The goal is the biaxial strain in the (111) plane at which CaTe (rock salt) has a mean nearest-neighbour distance of 3.115 Å, to within 0.002 Å. Each run uses PET-OMAD-S in UPET 0.3.1. Calculations can be done for -3, -2, -1 and 0 % and for no other setting.

Start at 0 %. This gives 3.146 Å. Current value: too high. Because stretching a crystal usually moves its atoms apart, we move to -1 %. Result: 3.134 Å. A linear estimate from the last two points gives about -2.6 %. We run the closest available setting, -3 %, and get 3.110 Å. The target is crossed somewhere between -3 % and -1 %. A run at -2 % gives 3.122 Å. Result of the search: no setting fits. 3.115 Å sits between the values for the neighbours -3 % and -2 %, and both are too far off. The nearer is -3 %, at 3.110 Å. Joining the two results by a straight line gives about -2.6 %.